The search covers 12 films that contain ruthenium. Target: a surface energy of 0.447 J/m², within 0.070 J/m². Each run is one MACE-MPA-0 calculation in MACE for one candidate.

Earlier calculations give the mean nearest-neighbour distance of each candidate:

```
candidate       crystal structure    film  mean nearest-neighbour distance (Å)
PdRuSi4(11-20)               R-3m   8.1 Å                               2.4406
RuSbS(001)                 P2_1/c   8.6 Å                               2.3895
Ru2P(111)            antifluorite  12.7 Å                               2.3892
CoRuSi2(110)               P4/mmm   8.1 Å                               2.3927
Rh2Ru5(100)                  C2/m   8.8 Å                               2.6010
NiRu(11-20)                  R-3m   7.9 Å                               2.5181
BaRu2O6(11-20)              P-31m   5.3 Å                               1.9259
GaRu3(100)                 I4/mmm   7.4 Å                               2.6194
BaCuRuAs2(100)              I-4m2   6.2 Å                               2.5494
Ta4NiRu(100)                 I422   9.4 Å                               2.5847
Al6CuRu2(100)                C2/m   8.4 Å                               2.5851
TiAlRu2(110)              Heusler  12.8 Å                               2.5985
```

For films that contain ruthenium, a larger mean nearest-neighbour distance mostly means a higher surface energy. We use this to choose the next candidate.

The first candidate is GaRu3(100). Its surface energy comes out at 2.074 J/m². Since the result is too high, we choose a crystal with a smaller mean nearest-neighbour distance. This is Ru2P(111), at 2.3892 Å. Its result is 1.664 J/m². This is too high. So the next crystal should have a smaller mean nearest-neighbour distance. We take BaRu2O6(11-20), with mean nearest-neighbour distance 1.9259 Å. It gives 0.489 J/m². This crystal meets the target of 0.447 J/m². The search ends after three runs.